For V6SiGe (Pm-3), the strain along [001] under uniaxial stress is sought at which the transverse strain equals 0.17 %, with a tolerance of 0.03 %. The values are obtained from calculations with PBE in VASP. The set of permitted settings comprises -1, -0.5, +0.5 and +1 % and nothing beyond these.

The search begins at -1 %, where the result is 0.34 %. The result so far is too high. The relation that a crystal that is stretched in one direction usually shrinks across it determines the side on which the search continues, and the calculation at -0.5 % yields 0.17 %. With this result the target of 0.17 % is met within the tolerance, and the search is complete.